# Searching crystals that contain gallium for a target mean nearest-neighbour distance

I ask which of 12 crystals that contain gallium has a mean nearest-neighbour distance of 2.48 Å, within 0.02 Å, and calculate the mean nearest-neighbour distance one candidate at a time with PBE+D3(BJ) in VASP 6.6.1.

Below, the candidates are listed with their mean atomic mass, which is already known.

```
candidate    structure  mean atomic mass (u)
GaIn2S4           P3m1                  61.1
GaAlSb2          P-4m2                  85.1
GaInS2           P-3m1                  62.2
GaInN2           P-4m2                  53.1
GaSbBr           P-3m1                  90.5
GaS               R-3m                  50.9
GaIn5Bi5As        Pmm2                 147.0
Al2Ga2InAs5      I-4m2                  68.3
GaIn2As2P        I-4m2                  80.0
AlGa3In2As6       P31m                  76.3
La3Sc2GaTe9       P31m                 115.0
GaIn2SbAs2       I-4m2                  95.2
```

Earlier results for crystals that contain gallium show that those with a higher mean atomic mass mostly have a larger mean nearest-neighbour distance. I use this trend to guide the choice of the next candidate.

I start with GaAlSb2, whose mean nearest-neighbour distance comes out as 2.66 Å. The result exceeds the target. I therefore choose GaInS2, whose mean atomic mass is lower at 62.2 u, and obtain 2.44 Å. The last two results, joined by a straight line, place the target at a mean atomic mass of roughly 66.4 u. I take Al2Ga2InAs5, whose mean atomic mass of 68.3 u is closest, and obtain 2.48 Å. This crystal matches the target of 2.48 Å within the tolerance, so it is the one I was looking for. The search took three runs.